The question is at which thickness of a film with (100) faces the ionisation energy of GeO2 (rutile) reaches 8.574 eV, within 0.020 eV. I answer it with PBE calculations in GPAW 26.7.0. For this check, calculations are possible at 4.5, 6.7, 9 and 11.2 Å only, and I cannot add intermediate settings.

A first calculation at 11.2 Å yields 8.270 eV. I began at one end of the available settings. The value was too low, so the only settings left to try were on one side, and I continued with 9 Å. It gave 8.328 eV. That step went the right way but not far enough, so I moved on to 6.7 Å. It gives 8.426 eV. Closer, but still short of the target. Going further, to 4.5 Å, gives 8.576 eV. This is close enough to the target of 8.574 eV, and the search ends after four runs.